To find the strain along [001] under uniaxial stress that gives Zr2TiNbSi4 (Pmmm) a transverse strain of 0.09 % within 0.02 %, I ran a series of PBE calculations with GPAW 26.7.0. Only a fixed set of settings could be run, namely -1, -0.5, +0.5 and +1 %.

The starting point was -1 %, where the value came out as 0.20 %. It is known that a crystal that is stretched in one direction usually shrinks across it. Because the current value was too high, this pointed to +0.5 % as the next setting, and the run there gave -0.10 %. According to a linear estimate, the target lies at about -0.45 %. The run at -0.5 %, as close to this as the settings allow, gave 0.09 %. This falls within the tolerance, and the search was complete.